At which biaxial strain in the (100) plane does the strain normal to the plane of MoSeS (C2/m) reach 0.351 %, within 0.080 %? Calculations with PBE+D3(BJ) in VASP answer this. Runs could be performed at -2, -1, +1 and +2 % and at no other settings.

The search begins at -2 %, which gives 0.794 %.

The value so far was too high. Since a crystal that is stretched in a plane usually gets thinner across it, the next run moved to -1 %, which gave 0.394 %.

Since this is within the tolerance of the target value, the search was complete after two runs.